Calculations with r2SCAN, run in VASP 6.6.1, are used to locate the pressure at which the volume per atom of Cd3Te2S (Cm) comes to 31.4 Å³, with a tolerance of 0.1 Å³. Calculations are available at 0, 0.5, 1 and 2 GPa and at no other settings.

We begin at 0 GPa, where the calculation yields 31.7 Å³. The value so far is too high. Since pressure lowers the volume per atom, the next setting is 1 GPa, which gives 31.1 Å³. Drawing a straight line through the two latest points, one expects the target at roughly 0.50 GPa. At 0.5 GPa, the nearest setting available, the calculation gives 31.4 Å³. This lies within the tolerance of the target, and the search ends after three runs.